**Locating the biaxial strain in the (110) plane at which AlB3N4 (P-4m2) attains a given volume per atom**

Using tblite with GFN1-xTB, we determine the biaxial strain in the (110) plane at which the volume per atom of AlB3N4 (P-4m2) comes to 7.377 Å³, allowing a tolerance of 0.030 Å³. Runs are limited to -3, -1.5, 0, +1.5 and +3 %, and no intermediate settings are available.

A first calculation is made at 0 % and gives 7.179 Å³. So far the value is too low. It is known that stretching a crystal usually gives it more volume. The search therefore moves to +1.5 %, which gives 7.322 Å³. The direction was correct, but the step was not large enough, so a run at +3 % follows. It yields 7.465 Å³. The target of 7.377 Å³ falls between the results obtained for +1.5 % and +3 %, two adjacent settings, and both miss it by more than the tolerance. The search therefore ends with +1.5 % as the closest setting, at 7.322 Å³. A straight line through the two results reaches the target near +2.1 %.